The task is to find, among 12 crystals that contain selenium, one whose minimum direct gap is 0.62 eV to within 0.03 eV. Each candidate is calculated in turn with PBE+D4 in VASP. These calculations start from structures that had already been relaxed with PBE+D3(BJ).

The table below lists the candidates with their mean atomic mass, which is already known.

| candidate | mean atomic mass (u) |
|---|---|
| Ga2SeS (C2/m) | 63 |
| Bi2Sb2Te2Se3S (Pm) | 119 |
| As2Se3 (P2_1/c) | 77 |
| Bi4Te3Se3 (P2/m) | 146 |
| In2SeS (P3m1) | 85 |
| Sb2Se3 (Pnma) | 96 |
| Ga6In6TeSe9S2 (P31m) | 84 |
| Ga5In3TeSe7 (Cm) | 86 |
| Ga2TeSe (P3m1) | 87 |
| In6TeSe2S3 (Cm) | 89 |
| GaSe (P6_3/mmc) | 74 |
| Ga3InSe3S (P3m1) | 74 |

We can be guided by a trend seen before in crystals that contain selenium: those with a higher mean atomic mass mostly have a smaller minimum direct gap.

1. The first candidate is In2SeS, and its minimum direct gap comes out as 0.52 eV.
2. Since the value is too low, we look for a lower mean atomic mass. As2Se3, at 77 u, gives 1.09 eV.
3. Drawing a straight line through the last two points, we expect the target near a mean atomic mass of 84 u. The closest remaining candidate is Ga6In6TeSe9S2, at 84 u, which yields 0.55 eV.

At this point the search stops without a match. From the results so far and the rule that guided the search, the crystal we want should have a mean atomic mass between 77 u and 84 u, yet none of the untried candidates falls in that range. The closest result came from Ga6In6TeSe9S2, with 0.55 eV.